Matching a wanted maximum gap near the Fermi level within zirconium-doped crystals

Using HSE06 in the unnamed code, we calculate the maximum gap near the Fermi level of 16 zirconium-doped crystals one after the other until one of them comes within 0.200 eV of 2.829 eV. We start from results that are already available. Earlier calculations give the following values of distance to the site's neighbours for the candidates.

```
candidate    crystal structure                      defect  mean distance to neighbours (Å)
BaLaAlS4                P2_1/m  Zr-doped, cell of 28 atoms                             2.70
TaBiO4                     P-1  Zr-doped, cell of 24 atoms                             2.10
TiS2                  I4_1/amd  Zr-doped, cell of 24 atoms                             2.54
In4CuAg3Te8                P-4  Zr-doped, cell of 32 atoms                             2.82
HfNb3O6                    R-3  Zr-doped, cell of 40 atoms                             2.10
CaTa4O11                P6_322  Zr-doped, cell of 32 atoms                             2.08
ZnTe               zinc blende  Zr-doped, cell of 32 atoms                             2.85
TiZnO3                     R3c  Zr-doped, cell of 40 atoms                             2.02
Nb2O5                     C2/c  Zr-doped, cell of 28 atoms                             2.10
InAs               zinc blende  Zr-doped, cell of 54 atoms                             2.63
MgTi2O5                   Cmcm  Zr-doped, cell of 48 atoms                             2.07
Cu2ZnSnS4                I-42m  Zr-doped, cell of 32 atoms                             2.42
Cu2ZnSnSe4               I-42m  Zr-doped, cell of 40 atoms                             2.55
Hf2CN4                   P-3m1  Zr-doped, cell of 28 atoms                             2.11
BaTiS4                    C2/c  Zr-doped, cell of 48 atoms                             2.57
Ca2VO3                    C2/m  Zr-doped, cell of 48 atoms                             2.29
```

In zirconium-doped crystals, as earlier results show, the maximum gap near the Fermi level mostly decreases as the distance to the site's neighbours becomes larger. This served as our guide in the search. We start with Zr-doped HfNb3O6, which gives 2.006 eV. Too low, so we move to a smaller distance to the site's neighbours. The candidate Zr-doped TiZnO3 has 2.02 Å and gives 4.697 eV. A linear estimate from the last two results gives a distance to the site's neighbours of about 2.08 Å. The closest remaining candidate is Zr-doped CaTa4O11, at 2.08 Å. It gives 2.965 eV. This is within the tolerance of the target value, so this crystal is the one we wanted and no further candidates need to be checked.